### Adjustment of share of Mo replaced by Pb to reach a prescribed lattice parameter b for WMo2 (C2/m)

Sought is the share of Mo replaced by Pb at which WMo2 (C2/m) has a lattice parameter b of 4.460 Å, within 0.004 Å. Calculations with r2SCAN in the unnamed plane-wave code are used. The settings available for runs are limited to 0, 4.17, 6.25 and 25 %.

Starting at 25 %, the result is 4.542 Å. A result above the target was obtained at the very first setting, which lay at one end of the range. Only one direction was therefore left open, and 6.25 % was run next, giving 4.490 Å. Not far enough yet. The next run is made further on, at 4.17 %, and gives 4.481 Å. The last step went the right way but not far enough, so 0 % is tried next. It gives 4.461 Å. The search ends at 0 %, where 4.461 Å is obtained, meeting the target of 4.460 Å after four runs.